Searching films with (111) faces for a chosen surface energy

Here are 9 films with (111) faces. We want one whose surface energy comes to 1.2 J/m², within 0.1 J/m². Candidates are calculated one after another with PET-OMat-S in UPET. The mean nearest-neighbour distance of every candidate is known from previous calculations. Here they are.

```
candidate   crystal structure    film  mean nearest-neighbour distance (Å)
Cu3Pt(111)         Cu3Au type   4.2 Å                               2.5595
La3In(111)         Cu3Au type   5.9 Å                               3.3568
TiCo3(111)         Cu3Au type   6.1 Å                               2.5066
MnPt3(111)         Cu3Au type  11.3 Å                               2.7416
NiSi2(111)           fluorite  15.6 Å                               2.3301
GaNi3(111)         Cu3Au type   4.1 Å                               2.4607
Sn(111)                   fcc  13.9 Å                               3.2946
Co(111)                   fcc  12.0 Å                               2.4529
AuPd3(111)         Cu3Au type  11.3 Å                               2.8161
```

For films with (111) faces, the mean nearest-neighbour distance and the surface energy tend to move in opposite directions. Earlier results show that a larger mean nearest-neighbour distance mostly means a lower surface energy. The search follows that hint. The first calculation is for MnPt3(111). It yields 1.6 J/m². That is too high, so the next candidate should have a larger mean nearest-neighbour distance. The choice is AuPd3(111), whose mean nearest-neighbour distance is 2.8161 Å. It gives 1.2 J/m². It lies within the tolerance, so this is the crystal that was sought. The search took two runs.